Search over share of Mg replaced by Zn for a given formation energy in Mg2SiGeO6 (Cc)

For Mg2SiGeO6 (Cc), the share of Mg replaced by Zn that gives a formation energy of -2.71 eV/atom, within 0.02 eV/atom, is sought here with MACE-MPA-0+D3(BJ) in MACE 0.3.16. The accessible settings are limited to 0, 25, 50 and 75 %, and no intermediate values can be run.

A first run at 50 % yields -2.40 eV/atom.

To find the direction, a second run is made at 25 %, because the first value is too high. The result is -2.55 eV/atom.

Since the last step was too small, the next run goes further, to 0 %, and gives -2.71 eV/atom.

That result lies within the tolerance, so the search stops here after three runs.